Tuning the minimum direct gap of SiGeO4 (Fmmm) by pressure

I want to know at what pressure the minimum direct gap of SiGeO4 (Fmmm) comes to 4.50 eV, within 0.04 eV, and I determine this from PBE calculations run in CP2K. For this check, calculations are possible at 0, 3, 6 and 12 GPa only, and I cannot add intermediate settings.

A first calculation at 0 GPa yields 3.69 eV. I began at one end of the available settings. The value was too low, so the only settings left to try were on one side, and I continued with 6 GPa. It gave 4.24 eV. Closer, but still short of the target. Going further, to 12 GPa, gives 4.50 eV. This value is acceptable, and I stopped the search.